At which strain along [100] under uniaxial stress does the band gap of AlInAsP (Pmm2) reach 1.106 eV, within 0.008 eV? Calculations with PBE in GPAW can answer this. Before these calculations, the structures had been relaxed with PBEsol. Runs were possible at a fixed set of settings only. These were -2, -1, 0, +1 and +2 %.

A first calculation at +1 % gives 1.140 eV.

The result is above the target. We need a second point to learn the direction. At +2 %, we get 1.163 eV.

We went the wrong way. At -1 %, on the opposite side, the calculation gives 1.065 eV.

A straight line through the last two runs hits the target at about +0.3 %. The nearest available setting is 0 %. It gives 1.107 eV.

The value is within the tolerance. No further runs are needed.

For reference, the table shows each run from the search above, in the order they were made.

```json
[
  {"strain (%)": 1, "band gap (eV)": 1.140},
  {"strain (%)": 2, "band gap (eV)": 1.163},
  {"strain (%)": -1, "band gap (eV)": 1.065},
  {"strain (%)": 0, "band gap (eV)": 1.107}
]
```